Screening crystals of three elements by band gap

The question is which of 8 crystals of three elements reaches a band gap of 7.391 eV, within 0.200 eV. I compute the candidates one by one with LC-ωPBE in VASP. The geometries used here had been relaxed with HSE06 in advance. I already have the mean atomic mass for every candidate, as listed here.

| candidate | mean atomic mass (u) |
|---|---|
| Ca2GeO4 (I4/mmm) | 31.0 |
| MgGeAs2 (I-42d) | 61.7 |
| SnPb5S6 (C2/m) | 112.3 |
| SnPb5Se6 (C2/m) | 135.7 |
| MgGeSb2 (I-42d) | 85.1 |
| SnPb5Te6 (C2/m) | 160.0 |
| BaSr3O4 (Pm-3m) | 58.0 |
| Sr3NiO4 (Pm-3m) | 48.2 |

I chose candidates with this in mind: among crystals of three elements, earlier results show that the band gap is mostly smaller where the mean atomic mass is higher. Starting with Ca2GeO4, I obtain a band gap of 10.676 eV. Since the value is above the target, I choose MgGeSb2, whose mean atomic mass is higher at 85.1 u. Its result is 5.056 eV. A straight line through the last two results puts the target at a mean atomic mass of about 62.6 u. Of the remaining candidates, MgGeAs2 comes nearest (61.7 u), and it gives 5.845 eV. That is too low, so I take a crystal with a lower mean atomic mass next: Sr3NiO4, with 48.2 u. It gives 7.403 eV. So this crystal is the one I was looking for, found after four runs.